### Screening crystals of space group R3 for a target effective hole mass

Among 10 crystals of space group R3, we seek one whose effective hole mass equals 0.295 mₑ within 0.070 mₑ, evaluating the candidates one after another with PBEsol in VASP. The table below gives the minimum direct gap of each candidate, taken from earlier calculations.

\begin{tabular}{lr}
\hline
candidate & minimum direct gap (eV) \\
\hline
TiZnSb2S6 & 0.8 \\
NaTa2AgO6 & 2.0 \\
ZnCdGeSnO6 & 1.6 \\
Cd6TeSeS4 & 0.7 \\
Al2Ga3InP6 & 1.3 \\
LaAlGa2O6 & 3.2 \\
YSc3O6 & 4.3 \\
Ga7As3P4 & 1.2 \\
YGa2InO6 & 2.6 \\
AlGa2N3 & 2.6 \\
\hline
\end{tabular}

Among crystals of space group R3, a larger minimum direct gap has mostly gone with a larger effective hole mass in earlier results, which helped direct the search.

The first candidate is YSc3O6, whose effective hole mass comes out as 1.082 mₑ.

With the result too high, the search moves to LaAlGa2O6, whose minimum direct gap of 3.2 eV is smaller, and obtains 1.924 mₑ.

With LaAlGa2O6, the result moves away from the target despite the rule of thumb, so the minimum direct gap is not the only factor. The search goes on. To bring the result down, we choose a crystal with a smaller minimum direct gap, Ga7As3P4 at 1.2 eV, which gives 0.157 mₑ.

A straight line through the last two results puts the target at a minimum direct gap of about 1.4 eV. Of the remaining candidates, Al2Ga3InP6 comes closest (1.3 eV), and it gives 0.297 mₑ.

Since this result lies within the tolerance, the crystal is the one sought, and no further candidates were needed.